# Finding the biaxial strain in the (010) plane that gives TiO2 (C2/m) the wanted volume per atom

At what biaxial strain in the (010) plane does the volume per atom of TiO2 (C2/m) come to 11.82 Å³, within 0.04 Å³? This is settled by calculations with LAMMPS using Buckingham. Calculations are available only at -1.2, 0, +1.2 and +2.4 %, so the answer has to be drawn from these settings.

At 0 %, the initial calculation yields 11.94 Å³.

The result so far was too high, and since stretching a crystal usually gives it more volume, the next run used -1.2 %, which gave 11.73 Å³.

Although the neighbouring settings -1.2 % and 0 % bracket the target of 11.82 Å³, neither result lies within the tolerance, so no setting meets the requirement. Of the two, -1.2 % comes closest with 11.73 Å³, and linear interpolation places the target at about -0.7 %.